Which of the crystals of space group P6_3mc meets a target minimum direct gap

Among 13 crystals of space group P6_3mc, one with a minimum direct gap of 0.7 eV, within 0.1 eV, is sought. Each candidate gets a separate WC calculation in GPAW 26.7.0.

Each candidate's mean atomic mass is known in advance and listed below.

| candidate | mean atomic mass (u) |
|---|---|
| LiMgSb | 51.00 |
| KSnAs | 77.58 |
| CdHgS2 | 94.28 |
| LiZnSb | 64.69 |
| LiBeSb | 45.90 |
| CdZnS2 | 60.48 |
| HgPbTe2 | 165.75 |
| SiC | 20.05 |
| BeHgS2 | 68.43 |
| MgHgS2 | 72.25 |
| ZnHgS2 | 82.52 |
| SnC | 65.36 |
| ZnS | 48.72 |

In earlier results for crystals of space group P6_3mc, those with a higher mean atomic mass mostly have a smaller minimum direct gap. The choice of candidate follows this trend.

1. The first candidate is HgPbTe2, with a minimum direct gap of 0.5 eV.
2. This is too low, so the next candidate has a lower mean atomic mass: CdHgS2, at 94.28 u. It gives 0.2 eV.
3. The value of CdHgS2 went the wrong way, so the mean atomic mass does not settle the result on its own. The search continues. Since the result lies below the target, MgHgS2 comes next, with a lower mean atomic mass of 72.25 u. Its value is 0.7 eV.

With this result, the crystal sought is found after three runs.